This search runs through 9 crystals that contain arsenic, one calculation at a time, until one has a volume per atom of 24.4 Å³, within 0.5 Å³. All calculations use PET-OMat-S in UPET 0.3.1. To guide the choice, the table below gives the mean atomic mass of each candidate, which is known in advance.

<table>
<tr><th>candidate</th><th>structure</th><th>mean atomic mass (u)</th></tr>
<tr><td>LaAsO3</td><td>P2_1/m</td><td>52.4</td></tr>
<tr><td>CaCoNiAs2</td><td>I-4m2</td><td>61.5</td></tr>
<tr><td>SrCu2As2</td><td>I4/mmm</td><td>72.9</td></tr>
<tr><td>Al2Ga3Sb2As3</td><td>I-4m2</td><td>73.1</td></tr>
<tr><td>AlGa5Sb2As4</td><td>P1</td><td>76.6</td></tr>
<tr><td>MgHgPb2As4</td><td>I-4</td><td>117.4</td></tr>
<tr><td>Li4CuAsF3</td><td>P6/mmm</td><td>24.8</td></tr>
<tr><td>InBAsN</td><td>P3m1</td><td>53.6</td></tr>
<tr><td>ZnSnAsP</td><td>Pmm2</td><td>72.5</td></tr>
</table>

Among crystals that contain arsenic, a higher mean atomic mass has mostly gone together with a larger volume per atom in earlier results, and the search makes use of this.

For Li4CuAsF3, tried first, the volume per atom is 13.2 Å³.

To bring the value up toward the target, we take ZnSnAsP, with a higher mean atomic mass of 72.5 u. Its result is 24.7 Å³.

This result is within the tolerance, and so this crystal is the answer to the search.